For Cs2AgSbBr6 (Fm-3m), the biaxial strain in the (001) plane is varied until the mean nearest-neighbour distance is 2.9584 Å within 0.0060 Å. All runs use PBEsol in GPAW. Calculations can be run at -3, -2, -1 and 0 % only.

First run at -2 %: 2.9424 Å.
The current value is too low. It is known that stretching a crystal usually moves its atoms apart. The next setting is therefore 0 %, giving 2.9933 Å.
Taking the last two runs as a straight line, the target falls at about -1.4 %. The closest setting available, -1 %, yields 2.9701 Å.
No setting meets the tolerance. The target of 2.9584 Å lies between the results for the neighbouring settings -2 % and -1 %, but neither is close enough. The closer is -1 %, with 2.9701 Å. A straight line between the two reaches the target at about -1.4 %.

Each run described above appears in the following table, in chronological order.

| strain (%) | mean nearest-neighbour distance (Å) |
|---|---|
| -2 | 2.9424 |
| 0 | 2.9933 |
| -1 | 2.9701 |